Selection of a crystal of prescribed bulk modulus from crystals of space group P3m1 that contain phosphorus

The target is a bulk modulus of 62 GPa ± 1 GPa. Among 10 crystals of space group P3m1 that contain phosphorus, candidates are calculated one by one using PBEsol (unnamed code).

From earlier calculations, the candidates have the following formation energies:

```
candidate    formation energy (eV/atom)
Al5InP6                           -0.50
Al2BiP                            -0.11
AlGa2AsP2                         -0.42
Al6Sb2AsP3                        -0.34
Al2InSbP2                         -0.28
Ga6PN5                            -0.42
In3SbAsP                          -0.12
AlGa5SbP5                         -0.33
Al2In4As5P                        -0.25
Al2Ga4Sb3P3                       -0.17
```

Among crystals of space group P3m1 that contain phosphorus, previous calculations indicate that those with a higher formation energy mostly have a lower bulk modulus, which is used to select the next candidate.

Starting with Al2BiP, the bulk modulus is 56 GPa.

The result is too low. Next is a crystal with a lower formation energy: In3SbAsP, with -0.12 eV/atom. It gives 53 GPa.

The value for In3SbAsP does not follow the expected dependence on formation energy. The search proceeds with the remaining candidates. Result below target. Next candidate Al2In4As5P, whose formation energy of -0.25 eV/atom is lower. It gives 62 GPa.

This crystal is therefore identified as the one sought, and no further candidates are examined.